**Crystals that contain arsenic: a search by maximum zone-centre phonon frequency without LO shift**

The task is to find, among 15 crystals that contain arsenic, a crystal whose maximum zone-centre phonon frequency without LO shift is 354.4 cm⁻¹ within 10.0 cm⁻¹. I run MACE-MPA-0 in MACE for one candidate after another. The mean atomic mass of each candidate is already known and listed below.

```
candidate   structure  mean atomic mass (u)
InBAsN            R3m                    54
In2AsP          I-42d                    84
AlGa7As6N2        R3m                    62
Ca3BAsO3     P6_3/mmc                    32
Ba3CaAs2O      P4/mmm                    88
CuAgAsS3           Cc                    57
Al4GaSbAs4        R3m                    60
InNi6As        P4/mmm                    68
Cu4SnAs          P4mm                    75
GaAs             R-3m                    72
Ca6As2TeC      P4/mmm                    53
Ga3AsP2          P3m1                    58
Al4In2As5P         Cm                    62
TaZn2SbAs4       Pmm2                    92
WAs2         P6_3/mmc                   111
```

To pick candidates, I rely on what earlier results show for crystals that contain arsenic: those with a higher mean atomic mass mostly have a lower maximum zone-centre phonon frequency without LO shift. Starting with InNi6As, I find 240.8 cm⁻¹. The result is below the target. I therefore choose Al4GaSbAs4, with a lower mean atomic mass of 60 u, and get 338.7 cm⁻¹. From a linear estimate through the last two results, I expect the target near a mean atomic mass of 59 u. The closest remaining candidate is Ga3AsP2, at 58 u. It yields 358.7 cm⁻¹. With this result I have found the crystal I was looking for.